Search over shear strain between [001] and [110] for the mean nearest-neighbour distance of FeNi (P4/mmm)

Task: find the shear strain between [001] and [110] at which the mean nearest-neighbour distance of FeNi (P4/mmm) reaches 2.4979 Å, within 0.0030 Å. Calculations with MEAM in LAMMPS. Runs are available only at 0, +2.25, +4.5 and +6.75 %.

First run at +6.75 % gives 2.4444 Å. Result of the first run is below the target. That run already sat at the limit of the range, so the search can only move one way. +4.5 % gives 2.4698 Å. From a linear fit to the last two runs, target near +2.0 %. Closest setting +2.25 % gives 2.4859 Å. Estimate by straight line: +0.6 %. Next run at 0 %: 2.4958 Å. The result is close enough to 2.4979 Å. Search ends.